**Finding the biaxial strain in the (0001) plane at which Li2IrReO6 (R3) reaches the wanted density**

Goal: the biaxial strain in the (0001) plane at which the density of Li2IrReO6 (R3) reaches 7.852 g/cm³, within 0.010 g/cm³. Calculations with SevenNet-0 in SevenNet 0.13.0 answer this. Calculations can be run at -2, -1, 0, +1 and +2 % and at no other settings.

At 0 %, the first run gives 7.919 g/cm³. It is known that stretching a crystal usually lowers its density. With the value too high, the next setting is +1 %, and it gives 7.847 g/cm³.

The result meets the target of 7.852 g/cm³ within tolerance, and the search is complete. Interpolated between runs, exactly 7.852 g/cm³ corresponds to about +0.93 %.